**Finding the biaxial strain in the (10-10) plane at which SiBPN4 (R3) has the desired mean nearest-neighbour distance**

The aim is to find the biaxial strain in the (10-10) plane at which the mean nearest-neighbour distance of SiBPN4 (R3) comes to 1.501 Å, within 0.001 Å. Calculations with r2SCAN+D4 in the unnamed plane-wave code are used for this. Runs may be made at 0, +1.5, +3 and +4.5 %. No other settings are possible.

A first run is made at +4.5 %. It gives 1.520 Å. It is known that stretching a crystal usually moves its atoms apart. With the current value too high, this points to +3 % as the next setting, which gives 1.511 Å.

From a straight line through the last two points, about +1.3 % is expected to meet the target. The nearest setting is +1.5 %, and it gives 1.501 Å. This agrees with the target of 1.501 Å within the tolerance. The search stops.